This search seeks the share of Sb replaced by As for which the maximum zone-centre vibration frequency of GaInBiSb (R3m) equals 200.2 cm⁻¹ within 2.0 cm⁻¹. All runs are PET-OMAD-S calculations in UPET. Only the settings 25, 50, 75 and 100 % are available for calculation.

The search starts at 50 %, which gives 225.5 cm⁻¹. The value lies too high. To find which way to go, the next run is at 25 %, and it gives 200.7 cm⁻¹. The deviation from 200.2 cm⁻¹ is within the tolerance. In total, the search took two runs.